### Tuning the mean nearest-neighbour distance of Ge3SnO8 (C2/m) by share of Ge replaced by Si

The aim is to find the share of Ge replaced by Si at which the mean nearest-neighbour distance of Ge3SnO8 (C2/m) reaches 1.897 Å, within 0.010 Å. This is determined with SevenNet-0 calculations in SevenNet. Runs are available at 0, 33.3, 66.7 and 100 % and at no intermediate or further settings.

The run at 100 % is the first and gives 1.816 Å. With the first run at the edge of the range giving too low a value, the search could only move in one direction. 33.3 % was therefore used next and gave 1.862 Å. Continuing in the same direction to 0 % gives 1.924 Å, as the previous step was too short. The search ends without a setting that fits. Between 0 % and 33.3 %, two neighbouring settings, the result passes 1.897 Å, yet neither is close enough. The best is 0 % at 1.924 Å. Interpolating linearly gives about 15 % for the target.

The table below records each of the runs described above in the sequence in which they were carried out.

| share replaced (%) | mean nearest-neighbour distance (Å) |
|---|---|
| 100 | 1.816 |
| 33.3 | 1.862 |
| 0 | 1.924 |